## Finding the share of P replaced by Sb that gives Al3In3As2P4 (Cm) a wanted formation energy

Our aim is to tune the share of P replaced by Sb until the formation energy of Al3In3As2P4 (Cm) equals −0.3414 eV/atom within 0.0100 eV/atom, with every step computed using MACE-MPA-0+D3(BJ) in MACE. The settings available for the runs are limited to 0, 25, 50, 75 and 100 %.

At 25 %, the initial run gives a value of −0.2740 eV/atom. Because the value exceeds the target and one point alone does not reveal the trend, we add a run at 50 %, which yields −0.2266 eV/atom.

The direction proved wrong, so we go to the other side, to 0 %, where the result is −0.3378 eV/atom. With this result inside the tolerance, the search stops, having taken three runs in total.